The question was which of 10 crystals that contain potassium would reach a band gap of 6.3 eV, to within 0.2 eV. To answer it, the band gap was calculated for one candidate after another with PBE0@PBE, using GPAW 26.7.0. The crystal structures used here had been relaxed beforehand with PBEsol.

The table below gives the mean atomic mass of every candidate, which was known before the search.

```
candidate,structure,mean atomic mass (u)
CsKSiF6,F-43m,34.9
K2Hg3Si2S8,C2,66.2
KHf2SbO6,I-42m,61.4
K2TaNbO6,Pm,44.8
CsKCl2,R-3m,60.7
KLiTa2S6,R3,60.0
KNaAl2Te4,I422,78.3
KLaHf2O6,Amm2,63.1
KO,P6_3/mmc,27.5
K3TaO8,I-42m,35.5
```

For crystals that contain potassium, earlier results had shown that a higher mean atomic mass mostly went with a smaller band gap. The next candidate was chosen with this in mind.

For the first candidate, K2TaNbO6, the band gap was 4.5 eV. The value was too low. The next candidate therefore had a lower mean atomic mass: CsKSiF6, with 34.9 u, which gave 10.2 eV. This was too high, so a crystal with a higher mean atomic mass was chosen next: K3TaO8, whose mean atomic mass was 35.5 u. It gave 6.4 eV. This matched the target of 6.3 eV, and the search was stopped.